# Selection among crystals of space group I-4 by bulk modulus

This memo records a search among 13 crystals of space group I-4 for a bulk modulus of 37.1 GPa within 7.0 GPa, calculating one candidate at a time with SevenNet-l3i5 in SevenNet 0.13.0. Candidate volumes per atom from earlier calculations are tabulated below.

```
candidate	volume per atom (Å³)
ZnCu2GeSe4	22.543
HfGe2SnO8	10.692
ZnIn2S4	25.007
ZrHfSiGeO8	10.357
BaSrTiSnO6	13.476
MgZnSiGeP4	20.984
Hf2SiGeO8	10.220
InAg2BS4	20.827
MgBePb2As4	26.956
MgZnHg2Te4	34.405
YGaCu2S4	21.348
MgCdPb2As4	30.508
YMg4NbO8	14.691
```

Guide for crystals of space group I-4: a larger volume per atom mostly means a lower bulk modulus, according to earlier results.

ZnCu2GeSe4 is calculated first. Its bulk modulus is 59.0 GPa. The last value is too high. Moving to a larger volume per atom, the next candidate is ZnIn2S4, with 25.007 Å³. It gives 33.3 GPa. This crystal satisfies the requirement, so no further candidates are checked. Total: two runs.